### Screening crystals that contain lead for a target mean nearest-neighbour distance

Which of 11 crystals that contain lead has a mean nearest-neighbour distance of 2.231 Å, within 0.040 Å? Runs with LAK in VASP test one candidate at a time. The candidates, with their known mean atomic mass:

| candidate | structure | mean atomic mass (u) |
|---|---|---|
| PbBr2 | P4_2/mnm | 122.3 |
| Ge2Pb3C | P3m1 | 129.8 |
| CdPbSeS | Pmm2 | 107.7 |
| SrTi2PbO6 | P-6m2 | 48.7 |
| BaNaRePbO6 | F-43m | 65.0 |
| SnPbSb2Cl2O4 | Amm2 | 70.4 |
| SrSn2PbO6 | P4/mmm | 62.8 |
| Al3Pb | Cu3Au type | 72.0 |
| SrRu2PbO6 | P4/mmm | 59.3 |
| ZrTi2Pb3O9 | Pmm2 | 63.5 |
| CaZr2PbO6 | P4/mmm | 52.6 |

Guide for the search: in earlier results for crystals that contain lead, the mean nearest-neighbour distance is mostly larger where the mean atomic mass is higher. Ge2Pb3C is calculated first. The mean nearest-neighbour distance is 2.588 Å. Above the target. Next candidate: CdPbSeS, with a lower mean atomic mass of 107.7 u. Result: 2.711 Å. The result of CdPbSeS contradicts the rule of thumb. It lies further from the target. The mean atomic mass is not the only factor. The search goes on. Since the last result exceeded the target, SnPbSb2Cl2O4 was tried next, as its mean atomic mass of 70.4 u was lower. It gave 2.396 Å. A straight line through the last two results puts the target at a mean atomic mass of about 50.9 u. Of the candidates left, CaZr2PbO6 comes nearest with 52.6 u, and it gives 2.243 Å. With 2.243 Å, CaZr2PbO6 meets the target. The search ends after four runs.